Which of 10 crystals of space group P4/mmm that contain molybdenum has a formation energy of -0.2184 eV/atom, within 0.0200 eV/atom? Calculations with SevenNet-l3i5 in SevenNet are run for one candidate at a time.

Earlier calculations give the volume per atom of each candidate. The values are listed below.

```
candidate   volume per atom (Å³)
Co2RuMo                    12.54
TiTaMo6                    16.10
NbMoCN                     10.79
Al6WMo                     15.15
Al8NiCuMo2                 17.51
Al5CuWMo                   14.72
HfMo3N4                    10.59
V3Mo                       14.12
VMoN2                       9.51
AlCo2Mo                    12.45
```

Earlier work on crystals of space group P4/mmm that contain molybdenum links the volume per atom to the formation energy. Where the volume per atom is larger, the formation energy is mostly higher as well. This guides the selection.

The search starts with Co2RuMo, which gives 0.0424 eV/atom. Too high a value calls for a smaller volume per atom. The candidate VMoN2, with 9.51 Å³, is calculated next and gives -0.5308 eV/atom. A linear estimate from the last two results places the target near a volume per atom of 11.16 Å³. The closest remaining candidate is NbMoCN, at 10.79 Å³. Its result is -0.3634 eV/atom. The last two results define a straight line that meets the target at a volume per atom near 11.90 Å³. The candidate AlCo2Mo, with 12.45 Å³, comes closest. The calculation gives -0.2285 eV/atom. This crystal meets the target of -0.2184 eV/atom within the tolerance. Four runs were needed in total.